For ReTeS (R3m), we seek the pressure that yields a density of 10.15 g/cm³ to within 0.04 g/cm³, by means of PBE+D3(BJ) calculations in GPAW. The settings considered here are limited to 0, 1.5, 3 and 6 GPa.

The first calculation, at 0 GPa, gives 9.73 g/cm³.

The present value is too low. Because pressure raises the density, the appropriate next setting is 3 GPa, and this yields 10.17 g/cm³. The result agrees with 10.15 g/cm³ to within the tolerance, so the search ends here, after two runs in total.